## A crystal with a chosen band gap among crystals that contain oxygen

We search 12 crystals that contain oxygen for one with a band gap of 3.392 eV within 0.100 eV, calculating the band gap with r2SCAN in VASP 6.6.1 for one candidate at a time.

The table below lists the formation energy of each candidate from earlier calculations.

```json
[
  {"candidate": "KScZr2O6 (P4/mmm)", "formation energy (eV/atom)": -3.176},
  {"candidate": "ZrHfGe2O6 (Amm2)", "formation energy (eV/atom)": -2.575},
  {"candidate": "Ba3SrCa2O6 (P-62m)", "formation energy (eV/atom)": -2.852},
  {"candidate": "Ag2CO3 (P2_1/m)", "formation energy (eV/atom)": -0.874},
  {"candidate": "WSO6 (P4mm)", "formation energy (eV/atom)": -1.397},
  {"candidate": "Pt2SeO (P4/mmm)", "formation energy (eV/atom)": 0.344},
  {"candidate": "SrTiO3 (I4/m)", "formation energy (eV/atom)": -3.324},
  {"candidate": "ZrHf2TiO8 (C222)", "formation energy (eV/atom)": -3.713},
  {"candidate": "LaBiO3 (P-3m1)", "formation energy (eV/atom)": -2.492},
  {"candidate": "In2Pb2O5 (Ima2)", "formation energy (eV/atom)": -1.458},
  {"candidate": "Y2GaTlO6 (R3)", "formation energy (eV/atom)": -2.611},
  {"candidate": "Sc2TiFeO6 (Amm2)", "formation energy (eV/atom)": -3.070}
]
```

Earlier results for crystals that contain oxygen show that those with a higher formation energy mostly have a smaller band gap, and this trend guides the choice among the candidates.

For Pt2SeO, the first candidate, we obtain a band gap of 0.000 eV.

Being below the target, this points to a crystal with a lower formation energy, and SrTiO3, at -3.324 eV/atom, yields 3.349 eV.

This crystal therefore matches the target of 3.392 eV, and the search stops after two runs.